**Finding the biaxial strain in the (001) plane at which ZrO2 (P2_1/c) reaches a given volume per atom**

Runs with rigid-ion Morse in LAMMPS 22 Jul 2025 were made to find the biaxial strain in the (001) plane at which ZrO2 (P2_1/c) had a volume per atom of 11.905 Å³, within 0.020 Å³. The set of settings at which runs could be made was restricted to -1.5, -0.75, 0, +0.75 and +1.5 %.

Starting at -0.75 %, the calculated value was 11.716 Å³. Because stretching a crystal usually gives it more volume, a result that was too low indicated which side to search next. The workflow ran 0 % and obtained 11.800 Å³.

A straight line through the last two runs reached the target at about +0.94 %. The nearest setting available was +0.75 %, which gave 11.893 Å³. The result lay close enough to the target of 11.905 Å³, so the search stopped here.